Using HSEsol in the unnamed plane-wave code, I calculate the minimum direct gap of 13 crystals of four elements one by one until one comes to 1.7 eV, within 0.1 eV. For the structures themselves I relied on a prior relaxation with PBEsol.

The mean atomic mass of each candidate is already known and listed below.

| candidate | structure | mean atomic mass (u) |
|---|---|---|
| Al2GaInN4 | I-4 | 36.8 |
| Sc2Ga2SbN5 | I-4m2 | 42.1 |
| Ba2SrSn3O9 | P4/mmm | 57.5 |
| AlInSbAs | P3m1 | 84.6 |
| Y2ScBN4 | Cm | 36.2 |
| Zn5HgTe3Se3 | P3m1 | 95.6 |
| AlGaCu2Se4 | I-4 | 67.5 |
| MgPb5Te3Se3 | P3m1 | 140.0 |
| LaYSi2O7 | C2 | 36.0 |
| BaCaSn2O6 | P4/mmm | 51.1 |
| Sc3Al2InN6 | P3m1 | 32.3 |
| Ba2ZrTiO6 | Fm-3m | 51.0 |
| Ba2AlSbO6 | P4/mmm | 51.9 |

In earlier results for crystals of four elements, the mean atomic mass and the minimum direct gap mostly move in opposite directions: a higher mean atomic mass usually means a smaller minimum direct gap. I let this guide the search.

I begin the search with Zn5HgTe3Se3 and obtain 0.4 eV.

I need a higher value, so I go to a crystal with a lower mean atomic mass. For AlGaCu2Se4, with 67.5 u, I get 1.7 eV.

That fits 1.7 eV within the tolerance, and the search ends after two runs.